Using HSE06+D3(BJ)-ATM in the unnamed code, we look for the pressure that gives BaSrHf2O6 (Imm2) a minimum direct gap of 5.618 eV, within 0.008 eV. All crystal structures were first relaxed with a different method, namely r2SCAN, and then used in these calculations. Only a discrete set of settings can be examined here, namely 0, 5, 10 and 20 GPa.

A first calculation at 0 GPa yields 5.540 eV.

A value that is too low at the very edge of the range leaves only one side to search. Of the settings on that side, 10 GPa comes next. It gives 5.652 eV.

A straight line through the last two points meets the target at about 7.0 GPa. The nearest available setting, 5 GPa, yields 5.618 eV.

This lies within the tolerance of the target, so the search ends after three runs.